We determine the biaxial strain in the (001) plane for which the volume per atom of Hf5Co4Ni (P4/mmm) comes to 15.028 Å³, within 0.020 Å³, by a sequence of calculations with PBEsol in VASP. At settings other than 0, +1, +2 and +3 %, no runs could be done.

The first run, at +2 %, gives 15.333 Å³. The current result is too high, and stretching a crystal usually gives it more volume. This fixes the side on which the next setting is chosen. At +1 % the calculation gives 15.179 Å³.

A straight line through the last two runs reaches the target at about 0.0 %. The nearest available setting is 0 %, which gives 15.024 Å³. This result is close enough to the target of 15.028 Å³, so the search stops here, after three runs in total.

All runs of this section are collected in the following table in chronological order.

| strain (%) | volume per atom (Å³) |
|---|---|
| 2 | 15.333 |
| 1 | 15.179 |
| 0 | 15.024 |